The question here is which of 10 point defects in crystals that contain oxygen has a maximum gap near the Fermi level of 2.02 eV, to within 0.07 eV. I calculated the maximum gap near the Fermi level of the candidates one after another with r2SCAN, using VASP.

Earlier calculations provide the change in volume per atom for each of the candidates. These values are collected in the table below.

```
candidate   crystal structure                      defect  change in volume (%)
AlInO3               P6_3/mmc   N-doped, cell of 30 atoms                 0.620
GeO2                   rutile                     6.25% P                 7.786
Sc2Si2O7                Fd-3m  Sn-doped, cell of 44 atoms                 1.212
Al2SiO5                  Pnma  Cr-doped, cell of 32 atoms                 1.796
TiCd2SnO6                  R3  Sb-doped, cell of 40 atoms                 1.147
LuYTa2O8                   C2  Hf-doped, cell of 24 atoms                 0.412
AlAgO2               P6_3/mmc  Pb-doped, cell of 32 atoms                 6.747
BaO2                   I4/mmm   K-doped, cell of 24 atoms                 0.019
ScTaO4                   P2_1                     6.25% N                 1.000
MgZnSn4O10               Amm2                        5% N                 0.649
```

Earlier results for point defects in crystals that contain oxygen show that those with a larger change in volume per atom mostly have a smaller maximum gap near the Fermi level. I used this trend to guide the choice of candidates.

I started the search with Sn-doped Sc2Si2O7, whose maximum gap near the Fermi level came out as 2.62 eV. The result lies above the target, which calls for a larger change in volume per atom. I took Cr-doped Al2SiO5, at 1.796 %, and its calculation gave 1.97 eV. This crystal is therefore the one I was looking for.